Objective: the biaxial strain in the (001) plane at which Mo3P (I-42m) has a volume per atom of 14.52 Å³, to within 0.03 Å³. Method: PET-OMat-S as implemented in UPET. Calculations are available only at the following settings: -3.6, -2.4, -1.2 and 0 %.

The search starts at -3.6 %, giving 14.16 Å³. The result so far is too low. Given that stretching a crystal usually gives it more volume, -2.4 % is chosen next and yields 14.29 Å³. A linear fit to the two most recent results places the target near -0.3 %. At 0 %, the nearest setting available, the result is 14.62 Å³. From a straight line through the last two runs, the target lies at about -0.7 %. The run at -1.2 %, the closest available setting, gives 14.45 Å³. Neither -1.2 % nor 0 %, two neighbouring settings whose results enclose the target of 14.52 Å³, comes within the tolerance. -1.2 % is closest, with 14.45 Å³. By linear interpolation, the target would be reached at about -0.7 %.